The search covers 13 crystals that contain copper, with a target shear modulus of 12.27 GPa and a tolerance of 2.00 GPa. Calculations are made with CHGNet 0.3.0 in the chgnet package, one candidate at a time. Values of volume per atom already calculated for the candidates are collected in the following table.

<table>
<tr><th>candidate</th><th>volume per atom (Å³)</th></tr>
<tr><td>MgCd2CuO4 (R3m)</td><td>14.53</td></tr>
<tr><td>CdCuO2 (P4/mmm)</td><td>11.77</td></tr>
<tr><td>Cu2O (Pn-3m)</td><td>13.08</td></tr>
<tr><td>Ni3Cu2SbO8 (R-3m)</td><td>10.87</td></tr>
<tr><td>Mg3CuO4 (Pm-3m)</td><td>9.59</td></tr>
<tr><td>CuAu (P4/mmm)</td><td>14.97</td></tr>
<tr><td>InCuTe2 (I-42d)</td><td>31.18</td></tr>
<tr><td>MnCuO2 (P4/mmm)</td><td>10.46</td></tr>
<tr><td>MgCuO2 (P3m1)</td><td>11.87</td></tr>
<tr><td>CuCl (zinc blende)</td><td>19.69</td></tr>
<tr><td>CuCl (wurtzite)</td><td>19.70</td></tr>
<tr><td>CaCuO2 (P4/mmm)</td><td>12.01</td></tr>
<tr><td>SrCuO2 (P4/mmm)</td><td>13.57</td></tr>
</table>

For crystals that contain copper, earlier calculations indicate that the shear modulus is mostly lower where the volume per atom is larger. Candidates are selected with this in mind.

First, MgCuO2 is calculated. Its shear modulus is 18.16 GPa.

The result is too high. SrCuO2, whose volume per atom is larger at 13.57 Å³, follows and gives 52.38 GPa.

The result for SrCuO2 moved away from the target, against the rule of thumb, so the volume per atom is not all that counts. The search is continued. Since the value is too high, CuCl (wurtzite) is calculated next for its larger volume per atom of 19.70 Å³. The result is 12.21 GPa.

With three runs made in total, this crystal is identified as the one sought.